Electron affinity of SiC (zinc blende) as a function of thickness of a hydrogen-capped film with (110) faces

At which thickness of a hydrogen-capped film with (110) faces does the electron affinity of SiC (zinc blende) come to 3.405 eV, within 0.040 eV? Calculations with PBE in VASP give the answer. The structures used here are not relaxed with the same method. They were relaxed earlier with PBEsol. Keep in mind that runs exist for 6.2, 10.8, 15.4 and 20 Å only.

Starting at 6.2 Å, we obtain 2.722 eV. The first run was made at an extreme setting, and the result was below the target. Only one side of the range is left to try. With 10.8 Å the value is 3.286 eV. The step helped but did not reach the target, so we continue in the same direction to 15.4 Å. The result is 3.398 eV. The result lies within the tolerance, and no further runs are needed.